Among 10 crystals that contain oxygen, one with a band gap of 4.7 eV is sought. The tolerance is 0.1 eV. Candidates are calculated one after another with DD-RSH-CAM in VASP. Before these calculations, all structures were relaxed with PBEsol. For every candidate, the mean atomic mass is already known. It is given in the table below.

| candidate | structure | mean atomic mass (u) |
|---|---|---|
| MgZnAl2Ga2O8 | Imm2 | 29.4 |
| ZnO | zinc blende | 40.7 |
| Lu2MgHfO6 | R3 | 64.9 |
| Li3Al2GaO6 | C2/m | 20.0 |
| Li8GeSnO8 | Amm2 | 20.8 |
| SrSnO3 | R-3c | 50.9 |
| Li3AlGa2O6 | C2/m | 23.6 |
| SrTiO3 | R3c | 36.7 |
| MgAlGaO4 | Imma | 26.4 |
| Ba2ScBiO6 | R-3 | 62.5 |

The choice of candidates is guided by earlier results. For crystals that contain oxygen, those with a higher mean atomic mass mostly have a smaller band gap. ZnO is calculated first. It gives 3.2 eV. The target is higher than this. A lower mean atomic mass is needed. MgAlGaO4, with 26.4 u, yields 7.6 eV. By a straight line through the last two points, the target lies near a mean atomic mass of 35.8 u. Of the candidates left, SrTiO3 is closest, with 36.7 u. It yields 4.7 eV. This is within the tolerance. This crystal is the one sought.